Of 13 crystals that contain tellurium, one is sought whose longitudinal speed of sound is 2.962 km/s, within 0.100 km/s. Runs use SevenNet-l3i5 in SevenNet, one candidate after another.

The table lists the mean atomic mass of each candidate, which is already known.

```
candidate            mean atomic mass (u)
LiIn3P2Te2 (P-4m2)                     84
MoTeO6 (P4mm)                          40
Zn4HgTeSe4 (Imm2)                      91
Cd4Hg2TeSe5 (P3m1)                    114
Fe2TeS3 (Pm)                           56
Be3CdTe4 (P-43m)                       81
Cd4Te2SeS (P3m1)                      102
SnPb3Te4 (Pm-3m)                      156
Ag3Bi2SbTe6 (P-3m1)                   136
MnNiTe2 (R-3m)                         92
Cd4Te3Se (P-43m)                      114
Mg2Cd2TeS3 (Pmmm)                      62
Mn2Cd2Te3Se (P3m1)                    100
```

In earlier results for crystals that contain tellurium, the longitudinal speed of sound was mostly lower where the mean atomic mass was higher. This rule, limited to crystals that contain tellurium, informs the selection.

LiIn3P2Te2 is calculated first and gives 3.486 km/s.

Too high. The next candidate should have a higher mean atomic mass, so Mn2Cd2Te3Se (100 u) is tried. It gives 3.094 km/s.

Joining the last two points with a straight line gives a mean atomic mass near 105 u. Cd4Te2SeS, with 102 u, is nearest among the rest and gives 3.224 km/s.

The result for Cd4Te2SeS moved away from the target, against the rule of thumb. So mean atomic mass is not all that counts. The search continues. Since the value is too high, Cd4Hg2TeSe5 is chosen for its higher mean atomic mass of 114 u. Its result is 3.073 km/s.

Since the value is too high, Ag3Bi2SbTe6 is chosen for its higher mean atomic mass of 136 u. Its result is 3.034 km/s.

This is the crystal in question, and the search ends.